# Finding a target minimum direct gap among crystals that contain cadmium

The aim was to find which of 8 crystals that contain cadmium had a minimum direct gap of 2.458 eV, within 0.070 eV. The minimum direct gap was calculated for one candidate at a time with PBE0 in VASP. The structures used here had first been relaxed with PBE. The table below gives the known mean atomic mass of each candidate.

\begin{tabular}{lr}
\hline
candidate & mean atomic mass (u) \\
\hline
CdF2 (fluorite) & 50.1 \\
MgZn2CdS4 (Pm) & 49.5 \\
ZnCdO2 (P3m1) & 52.4 \\
Cd4TeSe2S (P3m1) & 95.9 \\
MgCd2Se2S (I-4m2) & 73.2 \\
BeCdTeSe (Pmm2) & 82.0 \\
MgZn2CdSe4 (Pm) & 72.9 \\
MgZn2CdTe4 (Pm) & 97.2 \\
\hline
\end{tabular}

For crystals that contain cadmium, earlier results indicated that the minimum direct gap is mostly smaller where the mean atomic mass is higher. This was used to pick candidates.

The search began with MgCd2Se2S, whose minimum direct gap came out as 2.909 eV. Since the value was too high, BeCdTeSe was calculated next, as its mean atomic mass of 82.0 u was higher. The result was 2.428 eV. This crystal satisfied the target within the tolerance, and no further candidates were checked.